Which of 11 crystals that contain carbon reaches a density of 3.824 g/cm³, within 0.300 g/cm³? To answer this, I computed the density of one candidate at a time with RPBE in SIESTA.

The candidates and their known mean atomic masses are shown in the table below.

```
candidate  structure  mean atomic mass (u)
SiC         wurtzite                 20.05
HfSi3C4          R3m                 38.85
ZrHfCN          P3m1                 73.93
SnC           P6_3mc                 65.36
SiSnPbC         P3m1                 91.50
NbGaC2        P6_3mc                 46.66
WC           WC type                 97.93
TiC         P6_3/mmc                 29.94
HfTiC2        P4/mmm                 62.59
TaNbC            R3m                 95.29
MoC          WC type                 53.98
```

For crystals that contain carbon, previous results indicate that the density is mostly higher when the mean atomic mass is higher. This guided my selection. The first candidate was SiSnPbC, for which I obtained a density of 6.415 g/cm³. The result lies above the target, which calls for a lower mean atomic mass. I took ZrHfCN, at 73.93 u, and its calculation gave 9.691 g/cm³. The result for ZrHfCN moved away from the target, contrary to the rule of thumb, so the mean atomic mass is evidently not all that matters. I continued the search nonetheless. With the result too high, I selected SiC, which has a lower mean atomic mass of 20.05 u. It yielded 3.109 g/cm³. A straight line through the last two results puts the target at a mean atomic mass of about 25.90 u. Of the remaining candidates, TiC comes closest, at 29.94 u, and it gave 4.018 g/cm³. This matches the target of 3.824 g/cm³ within the tolerance, so the search ended here after four runs.